BaSr2O3 (P-3m1): adjusting strain along [0001] under uniaxial stress to reach a set volume per atom

To find the strain along [0001] under uniaxial stress at which the volume per atom of BaSr2O3 (P-3m1) comes to 18.03 Å³ within 0.01 Å³, we ran rigid-ion Morse calculations in LAMMPS 22 Jul 2025. Runs were only possible at -3, -2, -1 and 0 %.

At -1 %, the first calculation gave 18.13 Å³. Because stretching a crystal usually gives it more volume and the last result was too high, the next setting followed directly: -3 %. Its run gave 18.03 Å³. The value was within the tolerance, so we stopped after two runs.